**Matching a wanted minimum direct gap among crystals of three elements**

Which of 16 crystals of three elements has a minimum direct gap of 2.9 eV, to within 0.2 eV? We calculate the minimum direct gap with r2SCANh in VASP, one candidate at a time. We did not relax the structures with the same method: that step had already been done with r2SCAN.

The table below lists the mean atomic mass of each candidate, which is already known.

| candidate | mean atomic mass (u) |
|---|---|
| Pb2SeS (R-3m) | 131 |
| Mg4ZnO5 (I4/mmm) | 24 |
| B2SbAs (R3m) | 55 |
| NaSrAs (half-Heusler) | 62 |
| ScAlN2 (P4/mmm) | 25 |
| ZrHfO4 (R-3m) | 56 |
| MgHg3Te4 (Pm) | 142 |
| CaMgO2 (Pmmn) | 24 |
| ScAl2N3 (Immm) | 23 |
| CaTiO3 (cubic perovskite) | 27 |
| Rb2ZrCl6 (Fm-3m) | 53 |
| GeSn3O8 (Pmmm) | 46 |
| ScPdAs (half-Heusler) | 75 |
| LiCdSb (P6_3mc) | 80 |
| TaVO5 (P2_1/m) | 45 |
| Ag2SnTe3 (Cmc2_1) | 120 |

Earlier results for crystals of three elements show that those with a higher mean atomic mass mostly have a smaller minimum direct gap. We use this to guide the choice. We begin with ScPdAs, for which the calculation gives 1.2 eV. Too low, then, and so the next candidate should have a lower mean atomic mass. We take GeSn3O8 (46 u) and find 2.5 eV. By a straight-line estimate, we want a mean atomic mass of about 37 u. The remaining candidate closest to this is TaVO5, at 45 u, and it gives 2.9 eV. The search is finished, since this crystal comes close enough to 2.9 eV. It took three runs.